Here the goal is a density of 3.988 g/cm³ for Al5GaSb4AsP (Pm), within 0.008 g/cm³, and the setting to vary is biaxial strain in the (100) plane. All runs use PBE in VASP. As for the grid, it covers -0.75, 0, +0.75 and +1.5 % and nothing in between, since no other settings could be run.

Starting at -0.75 %, the result is 4.088 g/cm³. So far the result is too high, and stretching a crystal usually lowers its density. That points to 0 %, and running it gave 4.046 g/cm³. Linearly, the last two runs point to about +1.04 %. I used +0.75 %, the nearest setting, and got 4.005 g/cm³. Still short of the target after a step the right way, so the run goes on to +1.5 %. It gives 3.963 g/cm³. Neither +0.75 % nor +1.5 % gets within tolerance, although 3.988 g/cm³ lies between their results and no setting sits between them. Best of the two is +0.75 % with 4.005 g/cm³. Linear interpolation suggests the target corresponds to about +1.05 %.